The effective hole mass of crystals of space group Amm2 and the search for a target value

We search 12 crystals of space group Amm2 for an effective hole mass of 0.30 mₑ, within 0.06 mₑ, and calculate the effective hole mass for one candidate at a time with PBE in VASP. From earlier calculations, I already know the minimum direct gap of every candidate:

| candidate | minimum direct gap (eV) |
|---|---|
| ZrSnPb2O6 | 2.1 |
| ScNbPb2O6 | 2.9 |
| MgCd2HgS4 | 0.8 |
| Al4AsP3 | 1.5 |
| KScSn2O6 | 1.7 |
| HfGeO3 | 3.0 |
| Mg2Zn2SeS3 | 2.1 |
| KScHf2O6 | 3.6 |
| ScNbSn2O6 | 2.5 |
| ScNbGe2O6 | 2.9 |
| Ca3Ti2SnO9 | 3.1 |
| YTaPb2O6 | 3.2 |

Among crystals of space group Amm2, a larger minimum direct gap mostly goes with a larger effective hole mass, according to earlier results. This guides which candidate I pick next. We start with ScNbSn2O6, whose effective hole mass comes out at 0.61 mₑ. This is above the target, so we pick a crystal with a smaller minimum direct gap next: ZrSnPb2O6, with a minimum direct gap of 2.1 eV. It gives 0.70 mₑ. Against the rule of thumb, ZrSnPb2O6 takes us further from the target. The minimum direct gap alone does not decide the outcome, and we go on. With the result above the target, we turn to a smaller minimum direct gap. The candidate KScSn2O6 has a minimum direct gap of 1.7 eV and gives 1.63 mₑ. With KScSn2O6, the result moves the wrong way, contrary to the rule of thumb. This shows that more than the minimum direct gap matters, so we keep searching. Because the result is too high, we move to a smaller minimum direct gap and choose MgCd2HgS4 (0.8 eV). Its result is 0.29 mₑ. The search stops here, after four runs, because this crystal meets the target closely enough.